# A target band gap among crystals that contain silicon

Among 9 crystals that contain silicon, which one reaches a band gap of 1.47 eV, within 0.10 eV? We calculate the band gap with LDA in GPAW, candidate by candidate. The geometries come from an earlier relaxation with PBEsol. We already know the mean atomic mass of every candidate. It is listed below:

```
candidate           mean atomic mass (u)
Ni4Si3Ge (P2_1/m)                  48.96
ZrSi3O8 (Cmmm)                     25.29
ZrSiO4 (I-4m2)                     30.55
Nb3Ni4WSi4 (Pm)                    67.47
HfSi2GeO8 (I-4m2)                  36.27
TaSi2 (P6_222)                     79.04
MgSiO3 (Cm)                        20.08
Mg4Si2GeSnO12 (P1)                 26.84
MgSiO3 (C2/m)                      20.08
```

Among crystals that contain silicon, a higher mean atomic mass mostly goes with a smaller band gap. Earlier results show this. It guides which candidate to try next. We start with Mg4Si2GeSnO12. The result is 2.79 eV. Above the target, so we move to a higher mean atomic mass. Ni4Si3Ge (48.96 u) yields 0.00 eV. Linear estimate from the last two results: mean atomic mass about 37.31 u. Closest remaining candidate HfSi2GeO8 (36.27 u) gives 1.49 eV. This is the crystal we were looking for. Its result matches the target, 1.47 eV.